# Finding the thickness of a hydrogen-capped film with (110) faces that gives GeSn (zinc blende) a chosen ionisation energy

At which thickness of a hydrogen-capped film with (110) faces does the ionisation energy of GeSn (zinc blende) come to 4.661 eV, within 0.020 eV? I answered this with calculations using PBE in GPAW. Only 4.4, 6.6, 8.8 and 11 Å can be used as settings.

A first run at 11 Å results in 4.485 eV. The value from the first run, taken at an end of the range, was too low. The settings left to try all lie on the same side of it. Of these, 6.6 Å is next, with a result of 4.673 eV. This is within the tolerance of the target, so I stopped the search here.